**Which of the crystals that contain scandium has the density we want**

So we have 10 crystals that contain scandium to pick from. Target density: 3.52 g/cm³, tolerance 0.09 g/cm³. Calculations are PET-MAD-S 1.6+D3(BJ) in UPET, one crystal at a time. First, the mean atomic mass. We already have it for all of them:

| candidate | structure | mean atomic mass (u) |
|---|---|---|
| Sc2GaN3 | Immm | 34 |
| Sr2ScVO6 | I4/m | 37 |
| ScAl2N3 | P-3m1 | 23 |
| YScN2 | C2/m | 40 |
| ScInPN | R3m | 51 |
| YSc2InN4 | R-3m | 44 |
| ScAlN2 | P-6m2 | 25 |
| Y2Sc2GaInN6 | C2 | 45 |
| ScGaN2 | C2/m | 36 |
| Sc4GaN5 | R3m | 32 |

Earlier results for crystals that contain scandium show a pattern. Those with a higher mean atomic mass mostly have a higher density. We use that to pick the next candidate. Let's begin with Sr2ScVO6. We get 5.05 g/cm³. Above target. Next is ScAl2N3, whose mean atomic mass is lower, at 23 u. We get 3.57 g/cm³. Good. This is the crystal we wanted.